Target: a volume per atom of 13.099 Å³ for BeS (zinc blende), within 0.050 Å³. The setting to vary is the pressure. All runs use PBEsol in Quantum ESPRESSO. Settings are fixed in advance. They are 0, 3, 6 and 9 GPa, and runs are possible at these only.

At 3 GPa, the first calculation gives 13.740 Å³. So far the result is too high. Since pressure lowers the volume per atom, the search moves to 6 GPa. That run gives 13.383 Å³. A linear estimate from the last two runs points to about 8.4 GPa. The closest setting that can be used is 9 GPa. The result there is 13.066 Å³. The run at 9 GPa gives 13.066 Å³. That meets the target of 13.099 Å³. The search took three runs.